Among 10 crystals of space group R3m that contain arsenic, a crystal is sought whose entropy at 298 K equals 23 J/(K·mol of atoms), within 1 J/(K·mol of atoms). Each candidate is calculated in turn with PET-OMAD-S in UPET 0.3.1. Each candidate's mean atomic mass, known beforehand, is given in the following table.

| candidate | mean atomic mass (u) |
|---|---|
| Ga3AlAs4 | 66.98 |
| GaTlAsP | 95.00 |
| Al2AsP | 39.96 |
| InBAsN | 53.64 |
| AlInAs2 | 72.91 |
| In2AsP | 83.88 |
| AlBAs2 | 46.91 |
| GaBAs2 | 57.59 |
| GaAlAs2 | 61.64 |
| Al3BAs4 | 48.93 |

Guided by earlier results for crystals of space group R3m that contain arsenic, in which a higher mean atomic mass mostly came with a higher entropy at 298 K, the search picks its candidates accordingly.

Calculation begins with Ga3AlAs4, which gives 32 J/(K·mol of atoms). The value is above the target. Moving to a lower mean atomic mass, the search turns to AlBAs2 (46.91 u), which gives 23 J/(K·mol of atoms). That crystal meets the target of 23 J/(K·mol of atoms), and the search stops here.